For TiRu (CsCl type), the thickness of a film with (110) faces was sought at which the density of states near the Fermi level equalled 0.739 states/eV per atom to within 0.006 states/eV per atom. The runs used PBE in Quantum ESPRESSO 7.5. Runs were possible only at the following settings: 6.5, 8.7, 10.9 and 13.1 Å.

The search began at 6.5 Å, which gave 0.757 states/eV per atom. A value that was too high came from the first run, which had used the setting at the end of the range. The search therefore continued with 8.7 Å on the only side left, and this run gave 0.738 states/eV per atom. This was within the tolerance of the target, and the search ended after two runs.